The aim is to find, among 12 crystals that contain iron, a crystal whose net spin moment per atom is 2.4 μB within 0.1 μB. Each candidate is calculated in turn with PBEsol in CP2K 2026.2. Before these calculations, the structures were relaxed with r2SCAN. For each candidate, the density of states near the Fermi level has been calculated before. These values are summarised in the table that follows.

| candidate | structure | DOS within 0.2 eV of the Fermi level (states/eV per atom) |
|---|---|---|
| MnFe3Co2 | P-3m1 | 0.7 |
| Fe3As | Cu3Au type | 0.7 |
| Fe3As | Pm-3n | 0.6 |
| TiFeO3 | R-3 | 0.4 |
| FeB | Cmcm | 0.6 |
| Ba2TaFeO6 | P4/mmm | 0.2 |
| Fe3Co2Pt | P-3m1 | 1.1 |
| BaYFe2O5 | P4/mmm | 0.4 |
| SrYFe2O5 | P4/mmm | 0.4 |
| Fe7Ru | Fm-3m | 1.4 |
| FePt | CsCl type | 1.4 |
| Ba2NbFeO6 | P4/mmm | 0.2 |

Earlier results for crystals that contain iron show that those with a higher density of states near the Fermi level mostly have a larger net spin moment per atom. This guides the choice among the candidates.

Starting with Ba2NbFeO6, the result is 0.4 μB. The result is below the target. A higher density of states near the Fermi level is chosen next: Fe7Ru, with 1.4 states/eV per atom, which gives 2.3 μB. This crystal is the one that was sought. Its value matches the target of 2.4 μB within the tolerance.